We look for a crystal among 10 crystals that contain nitrogen whose Young's modulus is 119.4 GPa, to within 20.0 GPa. Each candidate is calculated in turn with PET-MAD-S 1.6, using UPET.

The following table lists the formation energy of each candidate, taken from earlier calculations.

```
candidate           formation energy (eV/atom)
Hf2SnN4 (Imma)                         -1.1993
MoN (WC type)                          -0.4385
Al6GaAs6N (Cm)                         -0.5927
Y2InN3 (Immm)                          -1.3268
CsMg4AsN2 (P4/mmm)                     -0.5842
In4SbAs2N (Pm)                         -0.1308
Zr2NbCN2 (Imm2)                        -1.4829
Ta2Nb3N5 (P-6m2)                       -1.3663
Al4GaN5 (R-3m)                         -1.2251
Na2SbPN4 (I-4)                         -0.3700
```

For crystals that contain nitrogen, previous results indicate that the Young's modulus is mostly lower where the formation energy is higher. This trend is used to choose candidates. For Al4GaN5, the first crystal calculated, the result is 450.2 GPa. To bring the value down, we go to a higher formation energy. The candidate In4SbAs2N, at -0.1308 eV/atom, gives 69.2 GPa. A straight line through the last two results places the target at a formation energy of about -0.2750 eV/atom. The closest remaining candidate is Na2SbPN4 (-0.3700 eV/atom), which gives 132.4 GPa. This crystal is the one sought, and the search ends with three runs in total.